Screening crystals with the fluorite structure by density

Which of 11 crystals with the fluorite structure has a density of 10.854 g/cm³, within 0.100 g/cm³? We calculate the density for one candidate at a time, with PET-MAD-S 1.6+D3(BJ) in UPET 0.3.1. Each candidate's mean atomic mass is already available:

| candidate | mean atomic mass (u) |
|---|---|
| CaF2 | 26.02 |
| SiO2 | 20.03 |
| ZrO2 | 41.07 |
| MgCl2 | 31.74 |
| HfO2 | 70.16 |
| CaBr2 | 66.63 |
| CdCl2 | 61.10 |
| BaF2 | 58.44 |
| SrCl2 | 52.84 |
| CaCl2 | 36.99 |
| SrF2 | 41.87 |

Earlier results for crystals with the fluorite structure show that those with a higher mean atomic mass mostly have a higher density. We use this to guide the choice.

We start with CaF2. Its density comes out as 3.236 g/cm³.

Since the value is too low, the next candidate has a higher mean atomic mass: HfO2 with 70.16 u, giving 10.903 g/cm³.

That matches 10.854 g/cm³ closely enough, and we have found our crystal.